Task: find the shear strain between [11-20] and [0001] at which the band gap of Al3As2P (P3m1) reaches 1.791 eV, within 0.010 eV. We answer this with G0W0@PBE calculations in ABINIT 10.8.3. The structures used here come from an earlier relaxation with PBE, which is another method. Pick the setting from this list: 0, +1.5, +3 and +4.5 %. Other values cannot be run.

The search starts at +3 %, with a result of 1.879 eV. Too high. With only one run, the direction is unknown. So we try +1.5 % next and get 1.948 eV.

A linear estimate from the last two runs gives about +4.9 %. The nearest setting available is +4.5 %. There we get 1.796 eV. This is within the tolerance, so the search ends.